For TaSiC2 (P6_3mc), the pressure is sought at which the density comes to 7.889 g/cm³, with a tolerance of 0.020 g/cm³. Each run is a PBE calculation in GPAW 26.7.0. Calculations are available only at 0, 3, 6, 9 and 12 GPa.

At 0 GPa, the starting point, the value is 7.771 g/cm³.

It is known that pressure raises the density. Given a result that is too low, the search continued with 3 GPa, which gave 7.886 g/cm³. The value falls within the tolerance, which ends the search after two runs.